Adjusting the biaxial strain in the (010) plane to obtain the required volume per atom in Al2CoNi (P2/m)

For Al2CoNi (P2/m), the biaxial strain in the (010) plane is sought at which the volume per atom equals 11.864 Å³ within 0.020 Å³. The search uses PBEsol as implemented in VASP. Runs may be carried out at -1.5, -0.75, 0, +0.75 and +1.5 %, and at no other settings.

The first run, at +1.5 %, gives 12.283 Å³. It is known that stretching a crystal usually gives it more volume. With the present value too high, the search therefore moves to +0.75 %, which returns 12.174 Å³.

A straight line through the last two runs reaches the target at about -1.38 %. The nearest available setting is -1.5 %, which gives 11.872 Å³. With this the target of 11.864 Å³ is met to within tolerance, and no further runs are needed.